# The strain normal to the plane of SrSi2 (I4_1/amd) as a function of biaxial strain in the (110) plane

To pin down the biaxial strain in the (110) plane at which SrSi2 (I4_1/amd) had a strain normal to the plane of 1.129 %, within 0.200 %, a series of PET-OMat-S runs was made in UPET 0.3.1. Only a fixed set of settings was available for the simulations: -3, -1.5, +1.5 and +3 %.

The search began at +3 %, which gave -1.916 %.

The value so far was too low. Since a crystal that is stretched in a plane usually gets thinner across it, the next run used +1.5 %, which gave -0.990 %.

Drawing a straight line through the two latest results suggested about -1.9 %. The nearest setting, -1.5 %, gave 1.159 %.

With that, the target of 1.129 % was met, and the search stopped.

All of these runs are collected in the following table, in the order they were carried out.

| strain (%) | normal strain (%) |
|---|---|
| 3 | -1.916 |
| 1.5 | -0.990 |
| -1.5 | 1.159 |